### C (diamond): setting the ionisation energy by changing the thickness of a hydrogen-capped film with (111) faces

This search looks for the thickness of a hydrogen-capped film with (111) faces at which the ionisation energy of C (diamond) comes to 3.58 eV, within 0.03 eV. Each run uses PBE in GPAW. Only the values 4.1, 10.3, 16.5 and 22.6 Å can be sampled in the calculations.

The starting point is 4.1 Å. It gives 4.09 eV. Run one used the outermost setting, and the value came out too high. The remaining settings are all on one side. The search moved to 16.5 Å. This run gave 3.45 eV. A setting between 4.1 Å and 16.5 Å is next, since the target lies between their results. At 10.3 Å, the value is 3.58 eV. The result is within the tolerance, so the search stops. In total we made three runs.